### Search over biaxial strain in the (10-10) plane for a wanted density of SiSn7 (P3m1)

Which biaxial strain in the (10-10) plane gives SiSn7 (P3m1) a density of 5.015 g/cm³ within 0.008 g/cm³? Runs with PBE in CP2K answer this. Of all settings, only -0.75, 0, +0.75 and +1.5 % can be used for runs.

First run at 0 % gives 5.118 g/cm³. +1.5 % comes next, because the value is too high and stretching a crystal usually lowers its density. It yields 5.010 g/cm³. The search is complete after two runs, as this result lies within tolerance. Exactly 5.015 g/cm³ lies at about +1.431 %, interpolated between runs.